Calculations with PBE in ABINIT were used to find, among 9 crystals that contain nickel, one whose Fermi velocity is 6.8 ×10⁵ m/s, within 0.2 ×10⁵ m/s. One candidate was calculated at a time. The calculations were done on structures that had previously been relaxed with PBEsol.

The following table lists the mean atomic mass of each candidate, as already known:

```json
[
  {"candidate": "Fe2Ni (antifluorite)", "mean atomic mass (u)": 57},
  {"candidate": "VNiSi (half-Heusler)", "mean atomic mass (u)": 46},
  {"candidate": "AlNiCu (I4mm)", "mean atomic mass (u)": 50},
  {"candidate": "AlNi (CsCl type)", "mean atomic mass (u)": 43},
  {"candidate": "Al2NiCu (P4/mmm)", "mean atomic mass (u)": 44},
  {"candidate": "AlNi (R-3m)", "mean atomic mass (u)": 43},
  {"candidate": "NiSi2 (fluorite)", "mean atomic mass (u)": 38},
  {"candidate": "NiCu (CsCl type)", "mean atomic mass (u)": 61},
  {"candidate": "NiCu3 (R-3m)", "mean atomic mass (u)": 62}
]
```

The candidates were chosen with the help of earlier results for crystals that contain nickel, in which a higher mean atomic mass mostly goes together with a lower Fermi velocity.

For Fe2Ni, the first candidate, the Fermi velocity came out as 2.8 ×10⁵ m/s. Too low, so the search moved to a lower mean atomic mass, choosing Al2NiCu at 44 u. It gave 9.4 ×10⁵ m/s. A straight line through the last two results puts the target at a mean atomic mass of about 49 u. Of the candidates left, AlNiCu comes nearest (50 u), and it gave 6.6 ×10⁵ m/s. This agrees with the target of 6.8 ×10⁵ m/s within the tolerance, and the search was concluded with this crystal. In total, three runs were made.